# Mean nearest-neighbour distance of WN (WC type) as a function of biaxial strain in the (0001) plane

Sought here is the biaxial strain in the (0001) plane at which WN (WC type) attains a mean nearest-neighbour distance of 2.1772 Å, within 0.0009 Å, as calculated with PBEsol in GPAW. Only the following settings are available for the runs: -1.6, -0.8, 0, +0.8 and +1.6 %.

At 0 %, the first run gives 2.1821 Å. Because stretching a crystal usually moves its atoms apart, a value that is too high calls for a move toward −0.8 %. The run there gives 2.1774 Å. With this, the search is complete after two runs.